The question was at which share of S replaced by Te PbS (rock salt) would have a density of 7.98 g/cm³, to within 0.03 g/cm³. Calculations with PBEsol in VASP were used to answer it. Runs were possible only at the settings 0, 25, 50, 75 and 100 %, so the calculations were limited to these values.

I started at 100 %, which gave 8.31 g/cm³.
Since the first run had been at the end of the available settings and its value was too high, the remaining candidates all lay on one side. Running 75 % next gave 8.12 g/cm³.
A straight line through the last two runs reached the target at about 57 %. The nearest available setting was 50 %, which gave 7.96 g/cm³.
Since this lay within the tolerance, no further runs were needed, and three runs had been made in total.